Finding a crystal with a set gap between filled and empty levels among sulfur-doped crystals that contain selenium

We searched 9 sulfur-doped crystals that contain selenium for a gap between filled and empty levels of 0.15 eV within 0.03 eV, running PBE+D3(BJ) in GPAW on one candidate at a time. Values of change in volume per atom for all candidates were already available from earlier calculations:

```
candidate    crystal structure                                                              defect  change in volume (%)
ZrHf2Se6                 P-3m1                                           S-doped, cell of 36 atoms                -0.394
Al2Se2BrCl                Pmm2  S-doped, −1.2% biaxial strain in the (001) plane, cell of 24 atoms                -0.095
WMo2Se6                     Cm                                           S-doped, cell of 27 atoms                -0.632
Ga2In2TeSe3               P3m1                                           S-doped, cell of 32 atoms                -0.657
Bi4Se3                    R-3m                                           S-doped, cell of 28 atoms                -0.601
WMo3TeSe7                   Cm                                           S-doped, cell of 24 atoms                -0.713
Ga2TeSe                  P-6m2                                           S-doped, cell of 32 atoms                -1.681
ZrSn3Se8                 P-3m1                                           S-doped, cell of 36 atoms                -0.427
HfSnSe4                  P-3m1                                           S-doped, cell of 24 atoms                -0.573
```

Among sulfur-doped crystals that contain selenium, earlier results had shown that the gap between filled and empty levels was mostly smaller where the change in volume per atom was larger. We used this to pick candidates. The gap between filled and empty levels of S-doped WMo3TeSe7, the first candidate, was 0.69 eV. Since the result was too high, we chose S-doped Al2Se2BrCl, with a larger change in volume per atom of -0.095 %. It gave 0.00 eV. A straight line through the last two results put the target at a change in volume per atom of about -0.229 %. Of those left, S-doped ZrHf2Se6 came nearest, at -0.394 %, and gave 0.16 eV. With this result the crystal was identified, and the search was complete.